We look among 9 crystals that contain sulfur for one with a Fermi velocity of 3.8 ×10⁵ m/s, within 0.1 ×10⁵ m/s. The candidates are calculated one after the other with LDA, using GPAW 26.7.0. Before these calculations, the structures were relaxed with rev-vdW-DF2.

For each candidate we already know the mean atomic mass, as listed below.

```
candidate  structure  mean atomic mass (u)
HgBiS2          P3m1                 118.4
TiSeS           P3m1                  53.0
PtSeS           P3m1                 102.0
HgSnTeS         Amm2                 119.7
FeS           P4/nmm                  44.0
NbS2             R3m                  52.3
NiPtTeS          R3m                 103.4
CuBiS2          P3m1                  84.2
Ni2SeS          P4mm                  57.1
```

Earlier results for crystals that contain sulfur show that those with a higher mean atomic mass mostly have a higher Fermi velocity. This guides the choice of the next candidate.

First, NbS2 is calculated, giving 2.3 ×10⁵ m/s. The result is below the target. We therefore move to a higher mean atomic mass and take CuBiS2 (84.2 u), which gives 3.8 ×10⁵ m/s. This crystal is therefore the one we were looking for, and no further candidates need checking.